The in-plane stress of Pd (hcp) is to be brought to −4.7 GPa, with a tolerance of 0.5 GPa, by varying the biaxial strain in the (10-10) plane. All values are obtained from PBEsol calculations in VASP. Calculations can be carried out at the following settings only: -2, -1, +1 and +2 %.

At +2 %, the calculation yields 4.6 GPa.
It is known that more stretching needs more tensile stress. With the current value too high, the setting is therefore moved to +1 %, and 2.3 GPa is obtained.
From a linear estimate based on the last two results, the target should be reached near −2.0 %. The run is therefore made at −2 %, the closest setting available, and −4.4 GPa is obtained.
This is within the tolerance, and the search is ended.